Adjustment of pressure to set the volume per atom of AlAs (zinc blende)

Problem: find the pressure at which the volume per atom of AlAs (zinc blende) reaches 21.1 Å³ within 0.1 Å³. The volume per atom is calculated with GFN1-xTB in tblite 0.8.0. Only the settings 0, 1, 2 and 3 GPa can be computed.

The first run, at 0 GPa, gives 21.7 Å³. It is known that pressure lowers the volume per atom. With the present value too high, the next run uses 1 GPa and gives 21.4 Å³.

Assuming a straight line through the last two results, the target lies near 2.0 GPa. The run is made at the closest available setting, 2 GPa, and gives 21.1 Å³. The deviation from 21.1 Å³ is within the tolerance. The search is complete after three runs.

Every run from the preceding description appears in the table below, in sequence.

```
pressure (GPa),volume per atom (Å³)
0,21.7
1,21.4
2,21.1
```